**Searching among crystals that contain cobalt for a target longitudinal speed of sound**

This part of the report searches 10 crystals that contain cobalt for one with a longitudinal speed of sound of 4.972 km/s, within 0.100 km/s, and the longitudinal speed of sound of each candidate is calculated in turn with PET-OMat-S in UPET 0.3.1.

The following table gives the mean atomic mass of each candidate, which was known before the search.

```
candidate    structure  mean atomic mass (u)
Mn2AlCo4Ge      P4/nmm                 55.65
Co3CuAg2Sn2       Pmm2                 86.69
CeFeCoP2         I-4m2                 63.37
HfInFeCo         F-43m                102.02
Al2CoCu2           R3m                 48.00
MnCoSb4           P2/m                100.15
Co2NiRu           P3m1                 69.41
Co4NiRh           P3m1                 66.22
CoNiP2            Pmma                 44.89
FeCo6Pt7          C2/m                126.79
```

Among crystals that contain cobalt, previous results suggest that when the mean atomic mass is higher, the longitudinal speed of sound is mostly lower, so this relation was used to select candidates.

The search begins with Mn2AlCo4Ge, for which the calculation gives 6.630 km/s. This is too high, so the next candidate should have a higher mean atomic mass: HfInFeCo, with a mean atomic mass of 102.02 u, which gives 4.928 km/s. Since this result lies within the tolerance, this crystal is the one being looked for, and the search was complete after two runs.